Calculations with PET-OMat-S+D3(BJ) in UPET are used to identify which of 14 crystals that contain indium has a transverse speed of sound of 1.869 km/s, to within 0.090 km/s. They are done one candidate at a time. The following table gives the mean nearest-neighbour distance of the candidates, as obtained in earlier calculations.

```
candidate	mean nearest-neighbour distance (Å)
YScInN3 (P3m1)	2.313
In4Cu4TeSe3S4 (P1)	2.378
YScIn2N4 (P4mm)	2.260
Ga2In3Sb2As3 (R3m)	2.584
InP (wurtzite)	2.550
AlInBiAs (R3m)	2.578
Sc2Ga3InN6 (P3m1)	2.184
AlGaInAs3 (Pm)	2.485
AlGa4In2N7 (Imm2)	1.991
Ga3InSb4 (P-43m)	2.686
Sc6Ga2InN9 (P-31m)	2.188
GaInSb2 (P3m1)	2.708
AlGa3InAsP4 (Cm)	2.385
In2IBr (C2/m)	3.140
```

Earlier results for crystals that contain indium show that those with a larger mean nearest-neighbour distance mostly have a lower transverse speed of sound. This guides the choice of the next candidate. The search opens with YScInN3. Its transverse speed of sound is 4.008 km/s. This is too high, so a crystal with a larger mean nearest-neighbour distance is chosen next: GaInSb2, with a mean nearest-neighbour distance of 2.708 Å. It gives 1.918 km/s. Since this is within the tolerance, this crystal is the one that was looked for.